The following question is considered: which of 10 crystals that contain selenium has a band gap of 1.76 eV, within 0.10 eV? The band gap is obtained with HSE06 in VASP, one candidate after another. Relaxation of the crystal structures had been carried out with PBEsol before the present calculations were made.

Values of the mean atomic mass, known beforehand for every candidate, are collected in the following table.

| candidate | mean atomic mass (u) |
|---|---|
| Hg2TeSe (R3m) | 151.9 |
| Cd5SeS4 (I-4m2) | 76.9 |
| MgZnSe2 (R3m) | 61.9 |
| Cs2SeCl6 (Fm-3m) | 61.9 |
| CuSbSe2 (P3m1) | 85.8 |
| AlAgSeS (I2_12_12_1) | 61.5 |
| CsK3SeS5 (Cm) | 48.9 |
| Zr2Zn2Cu3AgSe8 (C2) | 77.7 |
| MgZn3CdSe5 (R3m) | 72.8 |
| Hg4SeS3 (P3m1) | 122.2 |

The selection makes use of the observation, from earlier results for crystals that contain selenium, that a higher mean atomic mass is mostly accompanied by a smaller band gap. The calculation is first performed for CuSbSe2, yielding a band gap of 0.00 eV. The value is too low. The next candidate is therefore CsK3SeS5, whose mean atomic mass is lower, at 48.9 u, and for which 2.28 eV is obtained. If the last two results are joined by a straight line, the target corresponds to a mean atomic mass of about 57.3 u. Among the remaining crystals, AlAgSeS, at 61.5 u, lies nearest. It yields 2.70 eV. For AlAgSeS, the result departs from the target instead of approaching it. The mean atomic mass therefore cannot be the sole guide, and the search goes on. Since the value exceeds the target, a candidate with a higher mean atomic mass is chosen, namely Zr2Zn2Cu3AgSe8 (77.7 u). The calculation yields 1.72 eV. Since this value lies within the tolerance, the crystal is identified as the one that was sought, four runs having been made in all.